The question was which of 10 crystals of space group P-62m has a volume per atom of 16.1 Å³, within 0.2 Å³. The volume per atom had to be calculated with MS2 in VASP for one candidate at a time. Each candidate's mean atomic mass, known in advance, is given below:

```
candidate  mean atomic mass (u)
HfMoSi                    100.8
ZrO                        53.6
HfO                        97.2
TaMoSi                    101.7
Lu3Ga5Ni                  103.6
TiO                        31.9
VO                         33.5
PdIrGe                    123.8
NbMoSi                     72.3
PdPtGe                    124.7
```

Earlier results for crystals of space group P-62m show that those with a higher mean atomic mass mostly have a larger volume per atom. I used this to guide the choice of candidates.

The first calculation, for ZrO, gave 12.8 Å³. To bring the value up, the next crystal needed a higher mean atomic mass. I took HfMoSi, with 100.8 u, and the result was 16.2 Å³. That result identifies the crystal I was looking for, and no further candidates were examined.